The question addressed here is at which biaxial strain in its plane the minimum direct gap of InBiSe3 (single layer) comes to 1.30 eV, allowing a deviation of 0.01 eV. Calculations with PBEsol, run in GPAW, are used to answer it. The settings available for runs are 0, +0.75, +1.5 and +3 %, and each run uses exactly one of them.

The first run, at +1.5 %, gives 1.40 eV. The value is above the target. Since one run alone does not tell in which direction to go, a second one follows at +3 %, giving 1.30 eV. That result lies close enough to the target of 1.30 eV, and no further runs were needed.